## Finding the biaxial strain in the (0001) plane that gives Mo2Se3S (P3m1) a set strain normal to the plane

The task: find the biaxial strain in the (0001) plane that gives Mo2Se3S (P3m1) a strain normal to the plane of -0.7 %, within 0.1 %. We calculate with rev-vdW-DF2 in VASP 6.6.1. Our data set gives results at -3, -1.5, +1.5 and +3 % only.

The first run, at +3 %, gives -1.3 %. Physics points the way here: a crystal that is stretched in a plane usually gets thinner across it. With the value too low, we pick -1.5 %. The result is 0.7 %. Fit a straight line to the last two points. It predicts the target at about +1.6 %. At +1.5 %, the nearest setting, we obtain -0.7 %. The result is within the tolerance, so no further run is needed.